Target density for MgZnSe2 (P3m1) and the biaxial strain in the (0001) plane that yields it

Target: a density of 3.95 g/cm³ for MgZnSe2 (P3m1), within 0.01 g/cm³. The biaxial strain in the (0001) plane is varied. Runs use PBE in VASP 6.6.1. Runs are available only at 0, +0.8, +1.6 and +2.4 %.

Run 1 at 0 % gives 4.07 g/cm³. Current value: too high. It is known that stretching a crystal usually lowers its density. That points to +1.6 %, which gives 3.99 g/cm³. A straight line through the last two runs reaches the target at about +2.40 %. The nearest setting available is +2.4 %. It gives 3.95 g/cm³. That is close enough to 3.95 g/cm³. Search done after three runs.